At which strain along [110] under uniaxial stress does the mean nearest-neighbour distance of Fe9Co7 (Pm-3m) come to 2.452 Å, within 0.001 Å? The question is addressed by calculations with PBE, carried out in VASP. Runs can be carried out at -2.4, -1.6, -0.8 and 0 %, and at no other settings.

A first calculation is made at 0 % and gives 2.462 Å. As the result is too high and stretching a crystal usually moves its atoms apart, the search moves to -1.6 %. That run gives 2.444 Å. Drawing a straight line through the two most recent results puts the target near -0.89 %. The closest setting that can be used, -0.8 %, yields 2.453 Å. This lies within the tolerance, and the search ends.